We search among 12 crystals of two elements for a crystal with a volume per atom of 24.47 Å³, within 0.50 Å³. We calculate the volume per atom for one candidate at a time with LDA in SIESTA 5.4.2. All candidates come with a known mean atomic mass, given in the following table.

\begin{tabular}{lrr}
\hline
candidate & structure & mean atomic mass (u) \\
\hline
PtSe2 & CdI2 type & 118 \\
SnSe2 & CdI2 type & 92 \\
AlP & zinc blende & 29 \\
Cu3N & ReO3 type & 51 \\
In2Au & antifluorite & 142 \\
FeO & rock salt & 36 \\
AgAu & WC type & 152 \\
SiO2 & R32 & 20 \\
MgSe & rock salt & 52 \\
PbTe & CsCl type & 167 \\
CaO & rock salt & 28 \\
HgS & rock salt & 116 \\
\hline
\end{tabular}

Earlier results for crystals of two elements show that those with a higher mean atomic mass mostly have a larger volume per atom, and this guides the choice of candidates. For AlP, the first candidate, the calculation gives 20.25 Å³. This is too low, so we turn to a crystal with a higher mean atomic mass: MgSe, with a mean atomic mass of 52 u, gives 20.25 Å³. To bring the value up, we move to SnSe2, which has a higher mean atomic mass (92 u). Its result is 24.71 Å³. This makes it the crystal sought, and the search stops here.